The question is at which biaxial strain in the (001) plane the volume per atom of ZnO (zinc blende) reaches 12.38 Å³, within 0.01 Å³. Calculations with PBE in GPAW provide the answer. Only the settings 0, +0.5, +1 and +1.5 % can be examined, as the runs are restricted to these values.

The value obtained at +1.5 %, the starting point, is 12.41 Å³. It is known that stretching a crystal usually gives it more volume. As the result so far was too high, the search continued with +0.5 %, yielding 12.35 Å³. A straight line through the last two results reaches the target at about +1.00 %. The nearest available setting is +1 %, which gives 12.38 Å³. This lies within the tolerance, and the search ended there.